Among 11 crystals of the Cu3Au type, a crystal with a shear modulus of 113 GPa, within 5 GPa, was sought. The shear modulus was calculated for one candidate at a time with PBE in SIESTA. Earlier calculations give the following values of the mean nearest-neighbour distance for the candidates.

```
candidate	mean nearest-neighbour distance (Å)
FeIr3	2.707
HfIr3	2.806
Pt3Sn	2.881
ZnAu3	2.902
HfRh3	2.792
TaRu3	2.758
PdPt3	2.797
Cd3Cu	2.972
AgPd3	2.820
InAg3	3.005
HfAg3	3.002
```

Earlier results for crystals of the Cu3Au type show that those with a larger mean nearest-neighbour distance mostly have a lower shear modulus. This trend guided the choice of candidates.

The search starts with TaRu3, which gives 132 GPa.

The result is too high. The next candidate, HfRh3, has a larger mean nearest-neighbour distance (2.792 Å) and gives 113 GPa.

The result matches the target of 113 GPa within the tolerance, so this is the crystal sought.